Calculations with WC in SIESTA 5.4.2 are used to find, among 11 crystals with the antifluorite structure, one whose density equals 4.63 g/cm³ within 0.30 g/cm³. One candidate is calculated at a time.

The mean atomic mass, known for all candidates, is given in the table below.

```
candidate	mean atomic mass (u)
K2Se	52.4
Ca2Pb	95.8
Cu2Pt	107.4
Ti2Ru	65.6
Ti2Pt	96.9
Zn2Si	52.9
Li2Te	47.2
Mg2Si	25.6
Zn2Au	109.2
Ti2Ni	51.5
K2Te	68.6
```

The choice of candidate is guided by earlier results for crystals with the antifluorite structure: where the mean atomic mass is higher, the density is mostly higher as well.

K2Te is taken first. Its density comes out as 2.55 g/cm³. Too low, so the search moves to a higher mean atomic mass. Ca2Pb, with 95.8 u, gives 4.48 g/cm³. The result is close enough to 4.63 g/cm³, so this is the crystal that was looked for. The search took two runs.